We want to know at which biaxial strain in the (001) plane the band gap of CdPb3S4 (Pmmm) comes to 0.253 eV, give or take 0.020 eV. The calculations were done with r2SCAN in GPAW. I should say that runs are possible at -1, 0, +1 and +2 % and at nothing in between.

Starting at 0 %, the result was 0.287 eV.

That is too high, and from one run alone it isn't clear which way to go, so the second run was at +2 %. It gave 0.368 eV.

A straight line through the last two runs reaches the target at about −0.8 %. The nearest setting available is −1 %, which gave 0.190 eV.

The two neighbouring settings −1 % and 0 % give results on either side of 0.253 eV, and neither is within the tolerance. The better of them is 0 %, with 0.287 eV. A straight line between the two results meets the target at about −0.4 %, which falls between the available settings.